My aim was to find a crystal among 10 crystals that contain zinc with a band gap of 1.111 eV, allowing a deviation of 0.060 eV. Each candidate was calculated separately with PBE in CP2K. The following table shows the formation energy of the candidates, as known from earlier calculations.

```
candidate      structure  formation energy (eV/atom)
LiZn3SbO6           R-3c                      −1.285
Mg2Zn2Si4P5N3         P1                      −0.494
MgZnPbN2            P2/c                       0.098
ZnGeO2              Cmmm                      −0.974
Cs2LaYZn2Te6        C2/m                      −1.163
ZnNiAgPd              Cm                      −0.068
MgZnCd2Co2O6          Cm                      −1.169
CaZnF4            P4/mmm                      −2.988
Zn2Si2C3             R3m                       0.485
ZnPt           CsCl type                      −0.496
```

Earlier results for crystals that contain zinc show that those with a higher formation energy mostly have a smaller band gap. I used this to guide my choice. My first calculation was for MgZnCd2Co2O6, with a result of 0.000 eV. This was too low, so I chose a crystal with a lower formation energy next: LiZn3SbO6, whose formation energy is −1.285 eV/atom. It gave 1.150 eV. That meets the target of 1.111 eV within the tolerance, so this is the crystal I wanted, found after two runs.